## Finding a target Fermi velocity among crystals of the CsCl type that contain rhodium

Which of 10 crystals of the CsCl type that contain rhodium has a Fermi velocity of 3.5 ×10⁵ m/s, within 0.1 ×10⁵ m/s? The Fermi velocity is calculated for one candidate at a time, with PBEsol in VASP.

The mean nearest-neighbour distance of every candidate is known from earlier calculations. Here they are.

| candidate | mean nearest-neighbour distance (Å) |
|---|---|
| GaRh | 2.5944 |
| ZnRh | 2.5768 |
| HfRh | 2.7932 |
| RhRu | 2.6192 |
| RhPb | 2.8772 |
| FeRh | 2.5671 |
| ZrRh | 2.8176 |
| CuRh | 2.5386 |
| TiRh | 2.6583 |
| CoRh | 2.5303 |

A rule from earlier results applies to crystals of the CsCl type that contain rhodium. Those with a larger mean nearest-neighbour distance mostly have a higher Fermi velocity. So the mean nearest-neighbour distance guides the choice. The first candidate is RhRu. Its Fermi velocity comes out at 3.0 ×10⁵ m/s. That is too low. So a crystal with a larger mean nearest-neighbour distance comes next: TiRh, whose mean nearest-neighbour distance is 2.6583 Å. It gives 3.5 ×10⁵ m/s. It meets the tolerance. This crystal is the answer, found after two runs.